### Tuning the mean nearest-neighbour distance of Pt2SiGe (Pmc2_1) by share of Pt replaced by Pd

Calculations with PBEsol in VASP 6.6.1 serve to establish the share of Pt replaced by Pd at which Pt2SiGe (Pmc2_1) attains a mean nearest-neighbour distance of 2.438 Å, within 0.001 Å. The available runs are restricted to the settings 0, 25, 50, 75 and 100 %.

The first run, at 100 %, gives 2.456 Å. Because the initial run was made at the extreme setting and its value was too high, the search could continue in one direction only. At 75 % the value is 2.453 Å.

The direction of the last step was correct, but the target was not reached. Continuing to 50 % gives 2.445 Å. Drawing a straight line through the two most recent results gives about 28 % for the target. The run at 25 %, the nearest available setting, gives 2.438 Å. This meets the target within the tolerance, and the search is concluded.